Which of 11 crystals of space group P-3m1 has an effective hole mass of 0.338 mₑ, within 0.020 mₑ? Candidates are calculated one at a time with PBE in FLEUR. The geometries used here come from an earlier relaxation with PBEsol. Earlier calculations provide the minimum direct gap for every candidate. The following table collects these values.

\begin{tabular}{lr}
\hline
candidate & minimum direct gap (eV) \\
\hline
BaMg2P2 & 1.795 \\
BaMg2As2 & 1.569 \\
CaMg2Bi2 & 0.573 \\
Sc2GaN3 & 2.008 \\
Sr3ZrTi2O9 & 2.468 \\
SiGe & 0.644 \\
CaMg2As2 & 1.673 \\
Sc2AlN3 & 1.836 \\
Sc2InN3 & 2.118 \\
RbAu3Se2 & 1.629 \\
Mg3Te2Se & 1.479 \\
\hline
\end{tabular}

We rely on a trend found in earlier results for crystals of space group P-3m1. A larger minimum direct gap there mostly comes with a larger effective hole mass. This trend informs which candidate to try.

The first calculation, for CaMg2As2, gives 0.240 mₑ.

The value lies below the target. The next choice is Sc2AlN3, with a larger minimum direct gap of 1.836 eV. It gives 0.444 mₑ.

A linear estimate gives a minimum direct gap of about 1.751 eV. Among the remaining candidates, BaMg2P2 comes closest at 1.795 eV. It gives 0.351 mₑ.

The result agrees with the target of 0.338 mₑ within the tolerance. This crystal is the one looked for.